For Ni8SiGe3 (Pmm2), we look for the strain along [010] under uniaxial stress giving a transverse strain of 0.342 %, accepting results within 0.030 %. The calculations use PBEsol in VASP 6.6.1. Calculations can be carried out only at -1.5, -0.75, +0.75 and +1.5 %, so any answer is restricted to these settings.

The first run, at +1.5 %, gives -0.318 %.

At this point the result is too low. It is known that a crystal that is stretched in one direction usually shrinks across it, so the search moves to +0.75 %, obtaining -0.159 %.

A straight line through the last two runs reaches the target at about -1.61 %. The nearest available setting is -1.5 %, which gives 0.328 %.

The result is close enough to 0.342 %, and the search stops here after three runs.